Which of 11 films that contain nitrogen has a minimum direct gap of 0.975 eV, within 0.050 eV? The candidates were calculated one at a time with PBE in the unnamed code to answer this. The table below lists the mean nearest-neighbour distance of each candidate, as known from earlier calculations.

| candidate | crystal structure | film | mean nearest-neighbour distance (Å) |
|---|---|---|---|
| In4As2PN(010) | Cm | 10.3 Å | 2.385 |
| AlGa5N6(10-10) | P31m | 9.6 Å | 1.901 |
| LaY4N5(11-20) | R-3m | 7.0 Å | 2.237 |
| SiGeN2O(010) | Cm | 4.5 Å | 1.692 |
| Al9SbAs2N6(100) | – | 10 Å, Sb at the surface | 1.979 |
| In5AsN4(100) | Imm2 | 5.5 Å | 2.180 |
| AlGa4InN6(010) | Cm | 4.9 Å | 1.893 |
| ScAlIn2N4(010) | Cm | 5.2 Å | 1.965 |
| YSc3In3Bi2N9(010) | – | 7 Å, Bi at the surface | 2.283 |
| Sc3InN4(110) | P4/mmm | 4.6 Å | 2.158 |
| LiSiNO(100) | Pca2_1 | 7.9 Å | 1.696 |

The choice of candidates was guided by a trend seen earlier for films that contain nitrogen: where the mean nearest-neighbour distance is larger, the minimum direct gap is mostly smaller.

The search begins with Al9SbAs2N6(100), which gives a minimum direct gap of 1.401 eV.

The value is too high, which points to a crystal with a larger mean nearest-neighbour distance, and Sc3InN4(110), whose mean nearest-neighbour distance is 2.158 Å, yields 0.989 eV.

This crystal meets the target within the tolerance and ends the search.